For Li2ZrN2 (P-3m1), the band gap should be 1.747 eV, within 0.010 eV. Which biaxial strain in the (0001) plane gives this? PBEsol calculations in Quantum ESPRESSO are used to find out. The choice of setting is limited to -1.6, -0.8, 0, +0.8 and +1.6 %.

At 0 %, the first run gives 1.692 eV. Too low, and one run gives no direction. A second run follows at -1.6 %. It gives 1.557 eV. Draw a straight line through the last two results. It meets the target near +0.65 %. So the next run is at +0.8 %, which gives 1.752 eV. This is within the tolerance of the target value. We stop here after three runs.